We want the strain along [0001] under uniaxial stress that brings the maximum zone-centre phonon frequency without LO shift of ZnSe (wurtzite) to 213.4 cm⁻¹, with a tolerance of 0.5 cm⁻¹. To find it, we run calculations with PBEsol in Quantum ESPRESSO 7.5 at several settings. Keep in mind that results can be obtained for -0.5, 0, +0.5 and +1 % only, so those are the settings we can check.

At 0 %, the first calculation gives 217.8 cm⁻¹.

Too high so far. To see which way the value moves, we make a second run at -0.5 %, which gives 221.2 cm⁻¹.

A linear estimate from the last two runs puts the target at roughly +0.65 %. The nearest setting we can use is +0.5 %, which gives 214.7 cm⁻¹.

That step helped but fell short. Going on to +1 % gives 212.0 cm⁻¹.

Neither +0.5 % nor +1 % gives a result within the tolerance, although the target of 213.4 cm⁻¹ lies between them and they are neighbouring settings. The nearer one is +0.5 %, at 214.7 cm⁻¹. If we join the two results with a straight line, the target is reached at about +0.74 %.